Selection among crystals that contain zinc by minimum direct gap

Calculations with r2SCANh in VASP 6.6.1 are carried out on 11 crystals that contain zinc, one at a time, to find one with a minimum direct gap of 1.9 eV, within 0.1 eV. The geometries were taken from an earlier relaxation carried out with PBEsol.

For all candidates, the mean atomic mass is available in advance. The values are as follows.

```
candidate	structure	mean atomic mass (u)
MgZnBiI	P3m1	106.4
MgZnTe2	P3m1	86.2
ZnS	zinc blende	48.7
ScZnInO4	R3m	41.3
Zn2Pb2TeSe2S	P3m1	107.8
ZnGeAs2	I-42d	72.0
Mg5ZnS6	Cmmm	31.6
Mg5ZnO6	Cmmm	23.6
ZnTe	zinc blende	96.5
ZnHgS2	P3m1	82.5
Mg5ZnSe6	Cmmm	55.1
```

The selection of candidates is guided by earlier results for crystals that contain zinc, in which a higher mean atomic mass mostly goes with a smaller minimum direct gap.

MgZnBiI is taken as the first candidate. The calculated minimum direct gap is 0.4 eV. The value lies below the target. The search therefore moves to ZnGeAs2, whose mean atomic mass of 72.0 u is lower, and obtains 1.1 eV. A linear estimate from the two most recent results puts the target near a mean atomic mass of 32.7 u. The nearest remaining candidate is Mg5ZnS6 (31.6 u), which yields 2.8 eV. On a linear estimate from the last two results, the target corresponds to a mean atomic mass of about 53.0 u. The candidate nearest to this is Mg5ZnSe6, at 55.1 u, and the calculation gives 1.9 eV. This crystal is therefore the one sought, and the search ends after four runs.